Finding a crystal with a given density among crystals of space group Pmm2

The target is a density of 3.2 g/cm³, with a tolerance of 0.1 g/cm³. There are 14 crystals of space group Pmm2 to choose from. We calculate them one at a time, with GFN1-xTB in tblite.

We already know the mean atomic mass of each candidate. They are shown in the table below.

```
candidate   mean atomic mass (u)
Si5Ge6Sn                   57.91
Ga3InAs4                   77.96
HfSi5Ge2C4                 42.68
Al3GaSbAs3                 62.15
Si4GeC3                    27.63
Ga4AsP3                    55.84
Al4AsP3                    34.47
Al3Ga3As5N                 56.56
Si11Sn                     35.64
Ga3InSbN3                  60.97
In4AsP3                    78.39
In4SbAs3                  100.73
Al2InP3                    43.62
B3AsP2                     28.22
```

The mean atomic mass is a good guide here. For crystals of space group Pmm2, earlier results show that a higher mean atomic mass mostly means a higher density. We choose candidates with this in mind. The search starts at HfSi5Ge2C4. There the density is 4.7 g/cm³. This result is too high. So we pick a crystal with a lower mean atomic mass. We choose Si4GeC3, whose mean atomic mass is 27.63 u. It gives 3.1 g/cm³. Here we have found the crystal we were looking for. No more candidates need checking.